Using PBEsol in VASP 6.6.1, we search for the biaxial strain in the (001) plane at which the in-plane stress of Sr2HfTiO6 (Pmm2) equals -4.4 GPa within 0.9 GPa. Calculations can be run at -3, -1.5, +1.5 and +3 % and at no other settings.

We start at +3 % and obtain 9.8 GPa. So far the result is too high, and more stretching needs more tensile stress. The search therefore moves to +1.5 %, giving 5.2 GPa. By a straight line through the last two points, the target lies near -1.6 %. At -1.5 %, the closest available, the result is -5.0 GPa. That lies within tolerance of the target of -4.4 GPa. The search ends after three runs.